To see at which pressure CaSn2PbO6 (Amm2) attains a lattice parameter b of 8.03 Å, within 0.01 Å, we run a sequence of calculations with SevenNet-l3i5 in SevenNet. It is worth stating the constraint explicitly: the only settings available for runs are 0, 2, 4 and 8 GPa.

Starting at 0 GPa, we find 8.12 Å. The value so far is too high. Since pressure usually shortens the lattice parameters, the next setting should lie on the side this indicates, and so we take 2 GPa, which gives 8.07 Å. A linear estimate from the last two runs puts the target at roughly 3.6 GPa. The nearest setting is 4 GPa, which gives 8.03 Å. This is within the tolerance, and the search is complete after three runs.